We look for the share of Ga replaced by Al that brings the mean nearest-neighbour distance of InGaZnO4 (R3m) to 1.9767 Å, allowing a deviation of 0.0020 Å. Each run uses MACE-MPA-0 in MACE 0.3.16. Calculations can only be carried out at the following settings: 0, 33.3, 66.7 and 100 %.

We start at 0 %. The result is 2.0128 Å. Next comes 33.3 %, which gives 1.9888 Å. It is chosen because the first run, made at the extreme setting, gave a value that was too high, so only settings on the opposite side are left to try.

We are moving the right way but have not arrived yet, so we continue to 66.7 %. The result is 1.9776 Å. So 66.7 % is the setting we were looking for: it gives 1.9776 Å, which meets the target, and it took three runs to get there.